## Finding the biaxial strain in the (100) plane that gives ScAlInN3 (C2/m) a chosen density

We want to find the biaxial strain in the (100) plane at which ScAlInN3 (C2/m) has a density of 6.006 g/cm³, give or take 0.020 g/cm³. The runs use LDA in VASP. The choice is limited to -3.6, -2.4, -1.2 and 0 %. Runs at other settings are not possible.

We start at 0 % and obtain 5.967 g/cm³. The result so far is too low, and stretching a crystal usually lowers its density. On that basis the search continues with -2.4 %, which returns 6.131 g/cm³. The target is now bracketed by -2.4 % and 0 %. A run at -1.2 %, in between, gives 6.048 g/cm³. Settings -1.2 % and 0 % bracket the target of 6.006 g/cm³, but neither result lies within the tolerance, and there is no available setting between them. The best we can report is 0 %, which gave 5.967 g/cm³. Linear interpolation between the two places the target at about -0.6 %.